## Protocol: setting the volume per atom of ZrCl3 (P6_3/mcm) through the biaxial strain in the (0001) plane

The aim of this experiment is to find the biaxial strain in the (0001) plane at which ZrCl3 (P6_3/mcm) has a volume per atom of 26.05 Å³, with a tolerance of 0.06 Å³. The runs use rev-vdW-DF2 in Quantum ESPRESSO. The possible settings for a run are limited to -0.8, 0, +0.8 and +1.6 %, so the answer has to be found among these values.

Starting at 0 %, the result is 26.43 Å³. Because stretching a crystal usually gives it more volume, a result that is too high tells us which side to search next. The protocol takes −0.8 % and obtains 26.05 Å³. This meets the target of 26.05 Å³: at −0.8 % the value is 26.05 Å³. The search took two runs.